Searching crystals that contain scandium for a chosen band gap

Among 8 crystals that contain scandium, we calculate the band gap of one candidate at a time with PBEsol in VASP 6.6.1, looking for one within 0.100 eV of 2.778 eV.

We can start from earlier results, which give the following values of formation energy for the candidates.

| candidate | structure | formation energy (eV/atom) |
|---|---|---|
| ScPb2AsS6 | Fm-3m | -0.39 |
| PrSc3B4O12 | R32 | -3.10 |
| ScNbNi2 | Pm | -0.30 |
| BaSrScNbO6 | R3 | -3.25 |
| ScBiTeO2 | I4mm | -1.88 |
| Mg2Sc3GaO8 | R-3m | -3.07 |
| Y4Sc3AlN8 | P2/m | -1.78 |
| ScAlO3 | I4/mcm | -3.21 |

Previous results give us a rule of thumb for crystals that contain scandium. When their formation energy is higher, their band gap is mostly smaller, and this guides the choice.

We start with Y4Sc3AlN8, which comes out at 0.000 eV. The value lies below the target. A crystal with a lower formation energy should help, so BaSrScNbO6 (-3.25 eV/atom) is next, giving 2.923 eV. A linear estimate from the last two results points to a formation energy near -3.18 eV/atom. Of those still untested, ScAlO3 is closest at -3.21 eV/atom, and it comes out at 2.729 eV. With this result, the search is over: this is the crystal we wanted, found after three runs.